Task: find the biaxial strain in the (010) plane that brings the density of WMoN2 (Cc) to 12.394 g/cm³ (tolerance 0.010 g/cm³). Method: r2SCAN, program: VASP. Runs can be carried out at 0, +0.5, +1 and +1.5 % and at no other setting.

The first run, at 0 %, gives 12.539 g/cm³. The current result is too high. It is known that stretching a crystal usually lowers its density. The search therefore moves to +1 %, which yields 12.397 g/cm³. The deviation from the target 12.394 g/cm³ is within the tolerance. The search ends here.